Selecting from crystals of space group P3m1 by maximum zone-centre phonon frequency without LO shift

The search covers 8 crystals of space group P3m1 and looks for a maximum zone-centre phonon frequency without LO shift of 236.1 cm⁻¹ ± 6.0 cm⁻¹. Each candidate gets its own rev-vdW-DF2 calculation in VASP 6.6.1. Earlier calculations supply the volumes per atom listed here for all candidates.

```
candidate,volume per atom (Å³)
GaIn3Te2Se2,31.78
IrSO,14.39
GaInN2,13.68
W2Te2SeS,22.05
AlSnPS,24.39
MoSeS,18.88
AlSiPS,21.26
AlGePS,22.02
```

In crystals of space group P3m1, a larger volume per atom usually comes with a lower maximum zone-centre phonon frequency without LO shift, according to earlier results. The search relies on this.

The first candidate is AlSnPS, with a maximum zone-centre phonon frequency without LO shift of 376.5 cm⁻¹. The result exceeds the target. We move to a larger volume per atom and pick GaIn3Te2Se2 (31.78 Å³), which gives 233.5 cm⁻¹. The result matches the target of 236.1 cm⁻¹ within the tolerance. This is the crystal the search looks for.